Among 8 crystals of two elements, which reaches a refractive index of 2.178 to within 0.030? Calculations with ABINIT at the PBE+D3(BJ) level, one crystal at a time, decide it. Below are the band gaps of the candidates, as found in earlier calculations.

| candidate | band gap (eV) |
|---|---|
| MgBr2 (CdI2 type) | 4.38 |
| TeO3 (C2/m) | 2.08 |
| PbI2 (CdI2 type) | 2.19 |
| MgCl2 (CdI2 type) | 5.56 |
| BiCl3 (C2/m) | 3.12 |
| MgI2 (CdI2 type) | 3.49 |
| BiI3 (C2/m) | 2.29 |
| BiBr3 (C2/m) | 2.69 |

Following earlier results for crystals of two elements, in which a larger band gap mostly came with a lower refractive index, the choice is made accordingly.

Starting with MgBr2, the refractive index comes out as 1.859. Since the value is too low, we pick BiCl3 with its smaller band gap (3.12 eV) and obtain 1.972. Below the target, hence BiI3 next, whose band gap of 2.29 eV is smaller. Result: 2.553. A linear estimate from the last two results points to a band gap near 2.83 eV, so we take BiBr3 (2.69 eV), the nearest remaining, and get 2.196. This lies close enough to the target of 2.178, which makes this crystal the answer.